Question: which strain along [0001] under uniaxial stress gives AlH3 (R-3c) a band gap of 2.063 eV, to within 0.010 eV? Runs with FLEUR at the PBEsol level settle it. Relaxation of the structures was done earlier with PBE. We can run at -2, -1, 0, +1 and +2 % and at no other setting.

The first run, at -2 %, gives 2.153 eV. With the first run at an extreme setting and its value too high, the search can only continue to one side. -1 % gives 2.100 eV.

A straight line through the last two runs reaches the target near -0.3 %. The nearest available setting, 0 %, gives 2.030 eV. Neither -1 % nor 0 %, which are neighbours among the available settings, gives a result within tolerance, although 2.063 eV lies between the two. The nearest result is 2.030 eV, from 0 %. Interpolating linearly gives about -0.5 %.